## Screening films that contain silver for a wanted surface energy

Out of 10 films that contain silver, we want the one with a surface energy of 1.18 J/m² within 0.03 J/m². The surface energy comes from EAM calculations in LAMMPS 22 Jul 2025, done candidate by candidate.

From earlier calculations we already know the mean nearest-neighbour distance of every candidate. Here they are:

| candidate | crystal structure | film | mean nearest-neighbour distance (Å) |
|---|---|---|---|
| Ag6Au(11-20) | R-3 | 7.6 Å | 2.788 |
| Ag3Au(0001) | P6_3/mmc | 9.6 Å | 2.822 |
| CoCuAg2(010) | C2/m | 6.7 Å | 2.586 |
| Ag3Pd(111) | Cu3Au type | 11.8 Å | 2.799 |
| CoAg(11-20) | R-3m | 5.3 Å | 2.539 |
| AgPt(11-20) | R-3m | 5.6 Å | 2.636 |
| Co3Ag(100) | I4/mmm | 5.5 Å | 2.552 |
| AgW2(010) | Fmmm | 11.1 Å | 2.734 |
| AlCu2Ag2(11-20) | R3m | 4.2 Å | 2.606 |
| AgAu5(110) | C2/m | 10.9 Å | 2.743 |

Among films that contain silver, a larger mean nearest-neighbour distance mostly goes with a lower surface energy, according to earlier results. This tells us where to look first.

1. For AlCu2Ag2(11-20), the first candidate, the surface energy is 1.33 J/m².
2. That is too high, so next we take a crystal with a larger mean nearest-neighbour distance: AgPt(11-20), whose mean nearest-neighbour distance is 2.636 Å. It gives 1.84 J/m².
3. The result for AgPt(11-20) moved away from the target, against the rule of thumb, so the mean nearest-neighbour distance is not all that counts. We carry on with the search. To bring the value down we choose a larger mean nearest-neighbour distance: Ag3Au(0001) has 2.822 Å and gives 0.94 J/m².
4. From the two latest results, a straight line gives a mean nearest-neighbour distance of roughly 2.772 Å. Among those left, Ag6Au(11-20) is nearest with 2.788 Å, and its result is 1.11 J/m².
5. Since we fell short, we look for a smaller mean nearest-neighbour distance. AgAu5(110), at 2.743 Å, gives 1.18 J/m².

This is within the tolerance, so the search ends with this crystal after five runs.